Here the task is to find, among 15 crystals that contain silicon, a crystal whose minimum direct gap is 1.17 eV, with a tolerance of 0.20 eV. Each candidate is calculated separately with r2SCAN, running VASP. I should add that the structures themselves were relaxed earlier with PBEsol, not with the method used for these values. I already know the mean atomic mass of all candidates. Here it is:

```
candidate  structure  mean atomic mass (u)
Si3Ge5            Pm                  55.9
ZrSiGeN4          Pm                  35.4
MgSiO3          C2/m                  20.1
Si7Ge            R3m                  33.7
Si11Ge          P3m1                  31.8
SiGe2SnO8       P2/m                  35.0
Si4Ge5Sn       I-4m2                  59.4
Li2SiO3       Cmc2_1                  15.0
TiSi3O8         P3m1                  21.7
Si5Sn           C2/m                  43.2
SiGeO4        P6_3mc                  27.5
SiTeO4          Cmmm                  36.6
Zr3SiO8         Cmmm                  35.8
SiSn            P3m1                  73.4
Ge2SiN4        I-42d                  32.8
```

Among crystals that contain silicon, a higher mean atomic mass has mostly gone with a smaller minimum direct gap in earlier results, so I let that steer the search.

My first choice is Si3Ge5, with a result of 0.64 eV. The value falls short, so I look for a lower mean atomic mass and pick Si5Sn, at 43.2 u. Its result is 0.55 eV. With Si5Sn the value went the wrong way, contrary to the rule of thumb. Clearly the mean atomic mass does not decide everything, and the search continues. Since the value lies below the target, I choose a crystal with a lower mean atomic mass. This is SiTeO4 (36.6 u), which gives 1.06 eV. That meets the target 1.17 eV within the tolerance, so the search ends with this crystal.